Calculations with LDA in SIESTA are run on 11 crystals that contain bismuth, one after the other, until one has a transverse speed of sound of 1.71 km/s within 0.05 km/s. We already have the mean atomic mass for every candidate, as follows.

| candidate | mean atomic mass (u) |
|---|---|
| BaMg2Bi2 (P-3m1) | 121 |
| InBi (zinc blende) | 162 |
| InCdBiTe (R3m) | 141 |
| GaInBiAs (R3m) | 117 |
| LiBiO3 (R3c) | 53 |
| NaBiO3 (R3c) | 56 |
| YNiBi (half-Heusler) | 119 |
| In3BiO6 (R3) | 65 |
| SrMg2Bi2 (P-3m1) | 111 |
| CsNa2Bi (Heusler) | 97 |
| CaMg2Bi2 (P-3m1) | 101 |

The choice is guided by earlier results for crystals that contain bismuth. In these, the transverse speed of sound is mostly lower where the mean atomic mass is higher. The search begins with SrMg2Bi2. The calculated transverse speed of sound is 2.08 km/s. The result exceeds the target. We move to BaMg2Bi2, with a higher mean atomic mass of 121 u, and get 2.00 km/s. The linear estimate for the mean atomic mass is about 157 u. InBi comes closest among the remaining candidates, at 162 u. Result: 1.48 km/s. Linear estimate: a mean atomic mass of about 144 u. Nearest candidate left: InCdBiTe, with 141 u. Result: 1.54 km/s. Result: none found. The search rule and the data collected place the mean atomic mass of the wanted crystal between 121 u and 141 u. Every candidate not yet tried lies outside this range. The closest value was InCdBiTe's, at 1.54 km/s.